Goal: find the strain along [001] under uniaxial stress at which the mean nearest-neighbour distance of Al8CuPtIr2 (C222) equals 2.574 Å to within 0.002 Å. Method: PBEsol calculations in GPAW 26.7.0. The available settings are -1.2, 0, +1.2 and +2.4 %. Values between them cannot be run.

Run 1 is at 0 % and gives 2.580 Å.
At this point the result is too high. It is known that stretching a crystal usually moves its atoms apart. Applying this, the next setting is −1.2 %, and the run gives 2.570 Å.
Here the search stops without success. The closest result is 2.570 Å, from −1.2 %. It is one of two neighbouring settings, −1.2 % and 0 %, whose results lie on either side of the target of 2.574 Å. Neither is within the tolerance. A straight line between these two results meets the target at about −0.7 %.